### How to pick, from crystals of space group Cc, a crystal with a chosen effective hole mass

Which of 13 crystals of space group Cc has an effective hole mass of 0.769 mₑ, within 0.060 mₑ? We calculate the effective hole mass with PBEsol in VASP 6.6.1, one candidate at a time.

Here is the band gap for each candidate, as found in earlier calculations.

```
candidate  band gap (eV)
Cd4SnS6            1.068
GaBTeO2            0.984
Si2CSO             2.659
ZnBeCdTe3          1.541
AlIn3S4            1.229
Ga2CdO4            0.989
Al2GaSb3           0.887
ZnInSiN3           1.557
GaCuTeS            0.560
NbVO5              1.986
Na4GeO3            1.906
BaPCl              0.618
RbZnH2I3O          2.813
```

Earlier results tell us something helpful about crystals of space group Cc: those with a larger band gap mostly have a larger effective hole mass. We let this guide the search.

Our first calculation is for NbVO5, with a result of 2.684 mₑ. The result is above the target. Following the rule of thumb, we move to a smaller band gap and choose GaCuTeS (0.560 eV), which gives 0.220 mₑ. From a linear estimate through the last two points, the target lay near a band gap of 0.878 eV. The nearest candidate left was Al2GaSb3, with 0.887 eV. Its result was 0.128 mₑ. The result for Al2GaSb3 moved away from the target, against the rule of thumb. So the band gap is not all that counts, and we go on with the search. To bring the value up toward the target, we try ZnBeCdTe3, with a larger band gap of 1.541 eV. The result is 0.234 mₑ. We are below the target, so we go to Na4GeO3, whose band gap of 1.906 eV is larger. This gives 1.766 mₑ. If the band gap and the result were linked by a straight line, the target would sit at about 1.668 eV. We choose ZnInSiN3, whose band gap of 1.557 eV is closest, and get 0.806 mₑ. This crystal matches the target closely enough, and the search is complete.